The target is an electron affinity of 4.91 eV, within 0.09 eV, among 11 films with (110) faces. Each candidate is calculated separately with PBE in Quantum ESPRESSO 7.5.

Earlier calculations give the band gap of each candidate:

| candidate | crystal structure | film | band gap (eV) |
|---|---|---|---|
| Zn2CdO3(110) | – | 10 Å, Cd at the surface | 0.384 |
| ZnSe2(110) | Pa-3 | 6.7 Å | 0.737 |
| TiO2(110) | C2/m | 3.6 Å | 3.202 |
| SiGe(110) | zinc blende | 4.0 Å, H-capped | 2.154 |
| MgHfN2(110) | I-42d | 5.1 Å | 1.141 |
| Y2Si2SO6(110) | – | 11 Å, S at the surface | 4.216 |
| ZnBeSe2(110) | I-42d | 3.9 Å | 3.095 |
| AlAs(110) | zinc blende | 16.2 Å | 1.023 |
| CdO(110) | zinc blende | 3.6 Å | 1.063 |
| CsCl(110) | rock salt | 22.5 Å | 4.205 |
| Na2Se(110) | antifluorite | 9.7 Å | 2.001 |

Earlier results for films with (110) faces show that those with a larger band gap mostly have lower values of electron affinity. This guides the choice.

1. The first result, for AlAs(110), is 4.28 eV.
2. Too low. Moving to a smaller band gap, the next candidate is Zn2CdO3(110) (0.384 eV), which yields 4.91 eV.

This crystal is the one looked for, found after two runs.